# The pressure needed for a target mean nearest-neighbour distance in InAgO2 (R-3m)

For InAgO2 (R-3m) we search for the pressure that gives a mean nearest-neighbour distance of 2.0324 Å within 0.0030 Å. Each run is a PBEsol calculation in GPAW. Runs are possible only at 0, 4, 8 and 16 GPa.

Starting point: 4 GPa, which gives 2.0729 Å. Our last value was too high, and since pressure usually brings the atoms closer together, we know where to look next. The run at 8 GPa gives 2.0573 Å.

From the last two runs, a straight line predicts the target at roughly 14.4 GPa. The nearest setting on offer is 16 GPa. It yields 2.0311 Å. This is close enough to the target of 2.0324 Å, and the search stops after three runs.